Target for this series: a volume per atom of 28.379 Å³ for PtGeSb2Te5 (P3m1), within 0.020 Å³, by adjusting the biaxial strain in the (0001) plane. Calculations are done with rev-vdW-DF2 in VASP 6.6.1. Only the settings -1.5, -0.75, 0, +0.75 and +1.5 % were available for the calculations.

The series began at 0 %, with a result of 28.167 Å³.

Given that stretching a crystal usually gives it more volume, a value that is too low indicates on which side the next setting should lie. Accordingly, +1.5 % was chosen and gave 28.373 Å³. The target is thus met within the tolerance, and the search concludes.